Identifying which of the crystals that contain selenium meets a set maximum zone-centre phonon frequency without LO shift

Calculations with PET-OMat-S+D3(BJ) in UPET were run on one candidate at a time to find which of 9 crystals that contain selenium had a maximum zone-centre phonon frequency without LO shift of 166.0 cm⁻¹, within 4.0 cm⁻¹.

For each candidate, mean nearest-neighbour distance was available from earlier calculations and is shown here.

```
candidate     structure  mean nearest-neighbour distance (Å)
ZrSn3Se8          P-3m1                                 2.72
Al2TeSe             R3m                                 2.55
HfSn2Se6           C2/m                                 2.70
Zn2GaAgSe4        I-42m                                 2.46
Sb2Se3             R-3m                                 2.84
Bi2Sb4Te7Se2       C2/m                                 3.00
Zn3CdSe2S2         P3m1                                 2.41
W3MoTe4Se4         Pmm2                                 2.60
Ga2In2Se3S         P3m1                                 2.55
```

Among crystals that contain selenium, a larger mean nearest-neighbour distance had mostly gone with a lower maximum zone-centre phonon frequency without LO shift in earlier results, and the choice was guided by this.

For the first candidate, Zn2GaAgSe4, the calculated maximum zone-centre phonon frequency without LO shift was 248.5 cm⁻¹.

To bring the value down toward the target, W3MoTe4Se4 was taken next for its larger mean nearest-neighbour distance of 2.60 Å. The result was 310.8 cm⁻¹.

With W3MoTe4Se4, the value went the wrong way despite the rule of thumb, so mean nearest-neighbour distance was not the only factor. The search was continued. Since the last result exceeded the target, Sb2Se3 was tried next, as its mean nearest-neighbour distance of 2.84 Å was larger. It gave 207.9 cm⁻¹.

A straight line through the last two results gave about 2.94 Å for the mean nearest-neighbour distance at the target. The candidate left closest to this was Bi2Sb4Te7Se2, at 3.00 Å, and it gave 168.1 cm⁻¹.

Its result lay close enough to the target of 166.0 cm⁻¹, so this was the crystal that was looked for.